We seek the volume per atom at which HfN (rock salt) has a pressure of 0.5 GPa, to within 0.9 GPa. The answer comes from RPBE calculations run in the unnamed code. The accessible settings are limited to 11.482, 11.487, 11.528, 11.726, 11.965 and 12.304 Å³.

The initial run is made at 11.482 Å³ and gives 11.3 GPa. The value so far is too high. It is known that a smaller volume means a higher pressure. The next run therefore uses 11.528 Å³, which gives 10.1 GPa.

The last two runs define a straight line that meets the target at roughly 11.896 Å³. The setting 11.965 Å³ lies closest to this. It gives 0.0 GPa. With this value the target is reached within the tolerance. The search is complete.